Band gap of CdPbSeS (R3m) as a function of biaxial strain in the (0001) plane

We asked at which biaxial strain in the (0001) plane the band gap of CdPbSeS (R3m) reaches 0.89 eV, to within 0.01 eV, and answered this with vdW-DF-C09 calculations in SIESTA. The setting can take only the values -1.5, 0, +1.5 and +3 %, and no other values were available for the calculations.

We started at -1.5 %, which gives 0.62 eV. Because the first run was made at an extreme setting and its value came out too low, the search can move in one direction only. With +1.5 %, the result is 0.82 eV.

The linear estimate based on the last two runs is about +2.6 %. At +3 %, the nearest setting available, the result is 0.89 eV. This is within the tolerance, so the search is complete.